Finding the shear strain between [110] and [001] that gives GaAs (zinc blende) a chosen mean nearest-neighbour distance

The aim here is to find the shear strain between [110] and [001] that gives GaAs (zinc blende) a mean nearest-neighbour distance of 2.452 Å within 0.002 Å. All calculations were done with PBEsol in GPAW. Only 0, +2.25, +4.5 and +6.75 % can be used as settings.

The first run, at 0 %, gives 2.464 Å. First run: an extreme setting, and the value is too high. There is nothing further out in that direction, so the search moves the other way. +4.5 % gives 2.443 Å. A straight line through the last two runs reaches the target at about +2.6 %. The nearest available setting is +2.25 %, which gives 2.453 Å. That is close enough to the target of 2.452 Å, and no further runs were needed.

For reference, all of these runs are collected in the following table in the order I made them.

| strain (%) | mean nearest-neighbour distance (Å) |
|---|---|
| 0 | 2.464 |
| 4.5 | 2.443 |
| 2.25 | 2.453 |